The question is which of 11 films with (001) faces that contain oxygen has an ionisation energy of 4.467 eV, within 0.100 eV. The ionisation energy is calculated with PBEsol in the unnamed plane-wave code, one candidate at a time.

For reference, the table gives the mean nearest-neighbour distance of all candidates. The numbers are from earlier calculations.

| candidate | crystal structure | film | mean nearest-neighbour distance (Å) |
|---|---|---|---|
| HfVO4(001) | P2_1/c | 5.1 Å | 1.8204 |
| ZnMoO4(001) | P2/c | 7.3 Å | 1.8187 |
| GdNbO4(001) | I4_1/a | 5.5 Å | 1.9202 |
| ZnSnO3(001) | C2/m | 11.8 Å | 1.9450 |
| YGaO3(001) | C2/m | 6.0 Å | 1.8966 |
| AuO(001) | C2/c | 5.1 Å | 1.9465 |
| GeO2(001) | P4_12_12 | 10.8 Å | 1.7275 |
| CaSO4(001) | Cmcm | 10.5 Å | 1.6231 |
| Th2CeO6(001) | Immm | 17.5 Å | 2.3244 |
| Hf2SO3(001) | – | 10 Å, S at the surface | 2.1368 |
| AgIO4(001) | I4_1/a | 5.8 Å | 1.8847 |

The choice of candidate relies on earlier results for films with (001) faces that contain oxygen. In those results, the ionisation energy is mostly lower where the mean nearest-neighbour distance is larger.

Candidate one is AgIO4(001). Its calculated ionisation energy is 6.983 eV. The value exceeds the target. The search moves to a larger mean nearest-neighbour distance. Th2CeO6(001) has 2.3244 Å and gives 4.505 eV. This crystal reaches 4.467 eV within the tolerance. The search stops here.